Search over pressure for a target isotopically pure lattice thermal conductivity at 300 K in K3IO (Pm-3m)

Calculations with PBEsol in VASP 6.6.1 were run to find the pressure that brings the isotopically pure lattice thermal conductivity at 300 K of K3IO (Pm-3m) to 1.9 W/(m K), within 0.1 W/(m K). Runs are restricted to 0, 2, 4 and 6 GPa, and no intermediate settings can be computed.

Starting at 0 GPa, the calculation yields 0.7 W/(m K).

A value that is too low, from a first run at an extreme setting, leaves settings on one side only. Next in line was 2 GPa, which gave 1.1 W/(m K).

According to a straight line through the last two runs, about 6.0 GPa should meet the target. The run at 6 GPa, the closest setting, gives 1.9 W/(m K).

The target of 1.9 W/(m K) is met within the tolerance, and no further runs are needed.